A target density of 4.92 g/cm³ for ZnSiN2 (R3m), within 0.02 g/cm³, is approached by varying the pressure, with each run computed using r2SCAN in VASP. The search was confined to the discrete settings 0, 5, 10 and 15 GPa.

At 0 GPa, a value of 4.81 g/cm³ is obtained. Because pressure raises the density and the current value was too low, 10 GPa was chosen for the next run, giving 5.05 g/cm³. The target is estimated at roughly 4.6 GPa by a straight line through the last two points. The calculation is performed at the nearest available setting, 5 GPa, giving 4.93 g/cm³. The target of 4.92 g/cm³ is thus met within the tolerance, and no further runs were required.